For Ca2HN (P-3m1), the thickness of a film with (10-10) faces is varied until the ionisation energy comes to 2.297 eV within 0.030 eV, with each run calculated by LDA in Quantum ESPRESSO 7.5. As input, the calculations used structures previously relaxed with PBEsol. At present, the calculations can be carried out at 6, 9, 12 and 15 Å only.

A first run at 6 Å comes out at 3.819 eV. Starting from an end setting gave a result that is too high. The search therefore proceeds in the one direction left open, to 12 Å, where the result is 2.300 eV. This lies within the tolerance, so the search ends here.